Calculations with PBEsol, carried out in VASP 6.6.1, are used to find the biaxial strain in the (0001) plane at which MgCdS2 (R3m) has an in-plane stress of −2.1 GPa, to within 0.2 GPa. At settings other than -2, -1, +1 and +2 %, no runs could be done.

A first run is made at +1 %. It gives 1.0 GPa. It is known that more stretching needs more tensile stress. With the current value too high, the search therefore moves to −1 %, where the result is −1.0 GPa. Drawing a straight line through the two most recent results gives an estimate of about −2.1 %. At the nearest available setting, −2 %, the value is −2.1 GPa. The result therefore agrees with the target of −2.1 GPa within the tolerance, and no further run is needed.

For reference, the complete sequence of runs is given below.

| strain (%) | in-plane stress (GPa) |
|---|---|
| 1 | 1.0 |
| −1 | −1.0 |
| −2 | −2.1 |